Our task is to find, among 9 crystals that contain gallium, a crystal whose band gap equals 4.713 eV within 0.200 eV. Calculations with HSE06@PBE in GPAW are carried out for one candidate at a time. Before these calculations, the structures were relaxed with a different method, PBE. The known values of the mean atomic mass for the candidates are given in the following table.

```
candidate            mean atomic mass (u)
LuYGa2O6 (P4/mmm)                    49.9
AlGa3O6 (R3)                         33.2
Al3Ga2InP6 (Cm)                      43.4
Al2Ga2AsP3 (Cm)                      45.2
Zn2Ga2O5 (P6_3/mmc)                  38.9
GaAuGeSe4 (I-4)                      93.6
Sr2Ca2LiGaAs4 (Cm)                   63.2
Sr3CaLiGaAs4 (Cm)                    67.9
Al3GaAs3P (Cm)                       50.8
```

The choice is guided by a tendency seen in earlier results for crystals that contain gallium: a higher mean atomic mass mostly goes with a smaller band gap.

We begin with GaAuGeSe4, for which the calculation gives 1.247 eV.

As the result is too low, we proceed to Al3GaAs3P, whose mean atomic mass of 50.8 u is lower. The calculation gives 2.095 eV.

Since the value is too low, the next candidate should have a lower mean atomic mass. We choose AlGa3O6 (33.2 u), which gives 4.706 eV.

The value is within the tolerance of the target, and this crystal is the one sought.